Which of these 13 crystals that contain aluminium has a formation energy of −0.41 eV/atom, within 0.10 eV/atom? We calculate the formation energy one candidate at a time, using PBEsol in VASP 6.6.1. The candidates and their mean nearest-neighbour distance, as found in earlier calculations, are as follows.

| candidate | structure | mean nearest-neighbour distance (Å) |
|---|---|---|
| Al3PdPt3Ge | P1 | 2.588 |
| Al2InP2N | Imm2 | 2.097 |
| Al3Sb3As4N2 | P3m1 | 2.329 |
| Al2GaBAs4 | P-42m | 2.259 |
| Al5CuRu2 | Pmm2 | 2.570 |
| AlPO4 | P3_221 | 1.570 |
| Sc3AlN4 | Imm2 | 2.045 |
| AlPO4 | P6_422 | 1.564 |
| Mg2AlAgS4 | Ama2 | 2.325 |
| TiAl8Cu3 | C222 | 2.554 |
| AlIn2Cu3O6 | P-3m1 | 1.901 |
| Al6CuPt | P4/mmm | 2.670 |
| GaAlN2 | P4/mmm | 2.070 |

Earlier results for crystals that contain aluminium show that a larger mean nearest-neighbour distance mostly goes with a higher formation energy. This guides the choice.

First candidate: Mg2AlAgS4. Its formation energy is −1.07 eV/atom.

The result is below target. We move to a larger mean nearest-neighbour distance and pick Al5CuRu2 (2.570 Å). Result: −0.42 eV/atom.

This crystal fits the target −0.41 eV/atom. The search ends here, after two runs.